I am looking for a crystal among 11 crystals that contain silicon whose band gap is 2.1 eV, give or take 0.2 eV. Each candidate is calculated separately with RPBE in GPAW. The crystal structures were relaxed beforehand with PBEsol.

I start from the mean atomic mass, which is available for all candidates:

| candidate | structure | mean atomic mass (u) |
|---|---|---|
| SnSiO4 | C2 | 35.1 |
| LuNbSi2O8 | I-4m2 | 37.7 |
| Si5Ge2C3 | C2 | 32.2 |
| ZrTiSi2O8 | I-4m2 | 26.9 |
| CoSi | Pnma | 43.5 |
| Ti3Co3SiGe2 | P-6 | 54.9 |
| Si3N4 | P6_3/m | 20.0 |
| Pd2Pt2Si3Ge | Pm | 95.0 |
| MgSiO3 | R-3 | 20.1 |
| SiGe2Sn5 | R3m | 95.9 |
| FePt6Si | P4/mmm | 156.8 |

Earlier results for crystals that contain silicon show that those with a higher mean atomic mass mostly have a smaller band gap. This relation guides the choice among the candidates.

For Si3N4, the first candidate, I get 4.4 eV. Above the target, so next comes Ti3Co3SiGe2, whose mean atomic mass is higher at 54.9 u. It gives 0.0 eV. The straight line through the last two results meets the target near a mean atomic mass of 38.2 u, so I ran LuNbSi2O8, whose mean atomic mass of 37.7 u is the closest left. It gives 2.9 eV. A straight line through the last two points gives a target mean atomic mass of roughly 42.4 u. Among those left, CoSi is closest at 43.5 u, and its result is 0.0 eV. Search status: ended without a candidate. The guiding rule, applied to the results so far, places the wanted mean atomic mass between 37.7 u and 43.5 u. None of the candidates I have not yet tried lies in that window. For reference, the closest value I obtained was 2.9 eV, for LuNbSi2O8.